For Ge (P6_3/mmc), the thickness of a hydrogen-capped film with (10-10) faces is sought at which the band gap equals 0.318 eV to within 0.030 eV. The runs use PBEsol in GPAW 26.7.0. Calculations can be done at 6.9, 10.4, 13.9 and 17.3 Å and at no other setting.

The search begins at 13.9 Å, with a result of 0.422 eV. The result exceeds the target, and a single run gives no direction. A second run at 6.9 Å yields 0.873 eV. The direction of the last step was wrong. A run on the other side, at 17.3 Å, gives 0.314 eV. This is within the tolerance, and the search ends.